Target: a formation energy of -0.6969 eV/atom, within 0.0200 eV/atom. Candidates: 11 crystals that contain terbium. Method: PBEsol in the unnamed code, one calculation at a time.

Earlier calculations give the volume per atom of each candidate:

| candidate | volume per atom (Å³) |
|---|---|
| LaTbFe3Co (R3m) | 15.30 |
| LaTbFe2Co2 (Imm2) | 15.09 |
| LaTbCo4 (F-43m) | 14.60 |
| TbYAl4 (P6/mmm) | 20.43 |
| TbAl4 (Imma) | 18.42 |
| TbYZn4 (P6/mmm) | 19.24 |
| TbYAl8 (Imm2) | 18.55 |
| TbYGa4 (P6/mmm) | 20.20 |
| LaTbFe4 (F-43m) | 15.38 |
| TbYZr2Cu4Ru4 (P3m1) | 16.07 |
| LaTbFeCo3 (R3m) | 14.88 |

Among crystals that contain terbium, earlier results link the two properties. When the volume per atom is larger, the formation energy is mostly lower. The choice follows this. The search begins with LaTbCo4, whose formation energy is -0.1359 eV/atom. The result is above the target. So the next pick is TbYGa4, with a larger volume per atom of 20.20 Å³. It gives -0.6938 eV/atom. This crystal matches the target -0.6969 eV/atom. The search stops after two runs.